Calculations with PBEsol in VASP are used to determine the biaxial strain in the (001) plane at which the in-plane stress of CoPt7 (Fm-3m) equals -3.719 GPa, within a tolerance of 0.700 GPa. Each run must use one of the following settings: -2, -1, +1 and +2 %.

The run at +1 % serves as a starting point and gives 3.026 GPa.

It is known that more stretching needs more tensile stress. With the present value too high, the search therefore continues with -2 %, and the result is -7.734 GPa.

From the last two runs, a linear estimate gives about -0.9 %. The next run is made at -1 %, the setting closest to it, with the result -3.584 GPa.

Since this is within the tolerance, the search is complete.